We seek, among 14 crystals of three elements, one with a minimum direct gap of 0.51 eV (tolerance 0.10 eV). Candidates are calculated one by one with rSCAN in GPAW. Before these calculations, the structures were relaxed with r2SCAN+D3(BJ). For every candidate the mean atomic mass is known in advance:

| candidate | structure | mean atomic mass (u) |
|---|---|---|
| GaIn3S4 | Cm | 67.80 |
| Ga2SeS | R3m | 62.62 |
| GaB5N6 | P-62m | 17.32 |
| BiClO | P4/nmm | 86.81 |
| ZrHfSe4 | P2/c | 97.60 |
| In2TeSe | P6_3mc | 109.05 |
| Al2TeSe | R3m | 65.13 |
| HfTiS4 | P-3m1 | 59.10 |
| GaIn3Se4 | Pm | 91.26 |
| Al2TeSe | P-6m2 | 65.13 |
| Ga3In5Te8 | P3m1 | 112.75 |
| Ga2TeSe | P-6m2 | 86.50 |
| ScB5N6 | P-62m | 15.25 |
| MoTeS | R3m | 85.20 |

Among crystals of three elements, a higher mean atomic mass has mostly gone with a smaller minimum direct gap in earlier results, and we use this to choose.

Candidate 1 is ZrHfSe4, with a minimum direct gap of 0.87 eV.

Above target, so the next candidate has a higher mean atomic mass. This is In2TeSe, at 109.05 u, giving 0.54 eV.

We have found the crystal matching 0.51 eV, after two runs.